## A target change in volume per atom among aluminium-doped crystals that contain oxygen

Here the target is a change in volume per atom of -1.01 %, within 0.10 %. There are 9 aluminium-doped crystals that contain oxygen to choose from. We work through them one at a time with PBEsol in the unnamed plane-wave code.

Each candidate's distance to the site's neighbours is already known from earlier work. Here they are.

```
candidate	crystal structure	defect	mean distance to neighbours (Å)
BaNiO2	Cmcm	Al-doped, cell of 32 atoms	1.8524
GaInO3	P6_3/mmc	Al-doped, cell of 40 atoms	1.9898
InAgO2	R-3m	Al-doped, cell of 28 atoms	1.9521
YScSi2O7	C2	Al-doped, cell of 33 atoms	1.7543
LaSc2RuO6	R3	Al-doped, cell of 40 atoms	1.9695
ZnGa2O4	spinel	Al-doped, cell of 28 atoms	1.8363
Bi2SeO2	I4/mmm	Al-doped, cell of 25 atoms	1.8283
Zn2PHO5	P-1	Al-doped, cell of 36 atoms	1.8806
GaAgO2	R-3m	Al-doped, cell of 52 atoms	1.9306
```

Among aluminium-doped crystals that contain oxygen, a larger distance to the site's neighbours mostly goes with a smaller change in volume per atom. We use this to choose the next candidate.

Al-doped InAgO2 comes first. Its change in volume per atom is -3.98 %. That is too low. So we pick a crystal with a smaller distance to the site's neighbours: Al-doped Bi2SeO2, whose distance to the site's neighbours is 1.8283 Å. It gives -1.05 %. This crystal meets the target of -1.01 %. The search is complete.